# Progress on matching a set volume per atom among crystals that contain zinc

The question for this part of the work was which of 11 crystals that contain zinc reaches a volume per atom of 9.6 Å³, within 0.7 Å³. We answered it with PBEsol calculations in VASP, one candidate after another. We started from the known mean atomic mass of all candidates, given in the table below.

| candidate | structure | mean atomic mass (u) |
|---|---|---|
| Li4ZnGeO4 | C2/m | 23.0 |
| ZnCdTeSe | P3m1 | 96.1 |
| Mg2ZnCd2Te5 | R3m | 97.7 |
| Mg2ZnS3 | I-4m2 | 35.0 |
| Zn3CdTe2S2 | Cmm2 | 78.5 |
| Mg2ZnCd3Se6 | P2/m | 77.1 |
| MgZn5Se6 | P3m1 | 68.8 |
| ZnCdO2 | P4/mmm | 52.4 |
| ZnCd2CuGe2O8 | Pm | 44.8 |
| Zn3HgTe3S | Pmm2 | 101.4 |
| Zn2BeHgTe4 | P-4m2 | 106.3 |

Earlier results for crystals that contain zinc show that those with a higher mean atomic mass mostly also have a larger volume per atom, and this was used to guide the choice of candidates.

Our starting point was Mg2ZnCd3Se6, for which the calculation gave 21.4 Å³.

The result was too high. We therefore chose a candidate with a lower mean atomic mass, Mg2ZnS3 with 35.0 u, and obtained 21.4 Å³.

Since the value lay above the target, the next candidate was Li4ZnGeO4, which has a lower mean atomic mass of 23.0 u, and its calculation returned 10.1 Å³.

This brought the search to an end after three runs: Li4ZnGeO4 gives 10.1 Å³, as close to 9.6 Å³ as required.